My question here is which of 14 crystals that contain phosphorus reaches a mean nearest-neighbour distance of 2.6950 Å, with a tolerance of 0.0400 Å. I answered it by calculating candidates one after another with SevenNet-0 in SevenNet 0.13.0.

For each candidate the mean atomic mass is already known. It is listed in the following table.

| candidate | mean atomic mass (u) |
|---|---|
| Al5As4P (I-4) | 46.6 |
| In6BiSbAs2P2 (C2) | 102.6 |
| Ba3BPO7 (P6_3mc) | 47.1 |
| Al3GaIn2P5N (P31m) | 45.8 |
| Lu2Ga2SbAsP2 (Pmm2) | 93.5 |
| Mn2CoNiP2 (P2_1/m) | 48.2 |
| La2Ga2SbAsP2 (Pmm2) | 84.5 |
| Li2PNO2 (Cmc2_1) | 15.1 |
| In6AsP5 (P3m1) | 76.6 |
| Sc8P3I3 (C2/m) | 59.5 |
| In5AsP2N2 (I-4m2) | 73.9 |
| AlIn2Sb2P (Cm) | 88.5 |
| AlGa5As5P (P3m1) | 65.1 |
| Mg2PBr (R3m) | 39.9 |

Among crystals that contain phosphorus, a higher mean atomic mass has mostly gone together with a larger mean nearest-neighbour distance in earlier results, and I let this guide my choice. A first calculation, for Al5As4P, gives 2.4316 Å. Too low. The next choice is therefore AlGa5As5P, with a higher mean atomic mass of 65.1 u. Its result is 2.4565 Å. The result is below the target. Moving to a higher mean atomic mass, I took AlIn2Sb2P, at 88.5 u, which gives 2.5679 Å. As the value is too low, I went on to In6BiSbAs2P2, whose mean atomic mass of 102.6 u is higher. The calculation gives 2.6824 Å. With this, I have found the crystal sought. The search took four runs.